PET-MAD-S 1.6 calculations in UPET are used to find at which strain along [0001] under uniaxial stress the transverse strain of Mg5In (P-62m) equals 0.215 %, within 0.040 %. Calculations can be carried out only at the following settings: -1.5, -0.75, +0.75 and +1.5 %.

A first run at -1.5 % yields 0.469 %. At this stage the value is too high. Given that a crystal that is stretched in one direction usually shrinks across it, +0.75 % is the setting to try next, and it gives -0.181 %. Using a straight line through the last two runs, the estimate is about -0.62 %. The nearest setting, -0.75 %, yields 0.242 %. This is within the tolerance of the target, and the search ends.